This section searches 11 crystals that contain germanium for a crystal with a Fermi velocity of 4.126 ×10⁵ m/s, to within 0.300 ×10⁵ m/s. Each candidate in turn is calculated in the unnamed plane-wave code with HSE06. The crystal structures had been relaxed beforehand with r2SCAN.

For every candidate the mean atomic mass is known in advance. The values are given below.

```
candidate   structure  mean atomic mass (u)
V2GeC             R3m                    47
Ni3Ge      Cu3Au type                    62
Pt2Ge          I4/mmm                   154
MoGeO2           R-3m                    50
Ta2SiGe          Cmmm                   116
Mo2SiGe          Cmmm                    73
YGe              Cmcm                    81
Ti2SiGe          Cmmm                    49
W2SiGe           Cmmm                   117
La2SiGe          Amm2                    95
Sc2GeS           R-3m                    49
```

Among crystals that contain germanium, a higher mean atomic mass has mostly gone together with a higher Fermi velocity in earlier results, and the search makes use of this.

The search starts with Ta2SiGe. Its Fermi velocity is 9.369 ×10⁵ m/s. Being too high, the value points to a lower mean atomic mass. Accordingly, MoGeO2 (50 u) is calculated next, giving 6.831 ×10⁵ m/s. Above the target as it is, this result calls for a crystal with a lower mean atomic mass. The choice falls on V2GeC, with 47 u, which gives 3.117 ×10⁵ m/s. Being too low, the value points to a higher mean atomic mass. Accordingly, Ti2SiGe (49 u) is calculated next, giving 4.152 ×10⁵ m/s. Here the target of 4.126 ×10⁵ m/s is met, and the crystal in question has been found after four runs.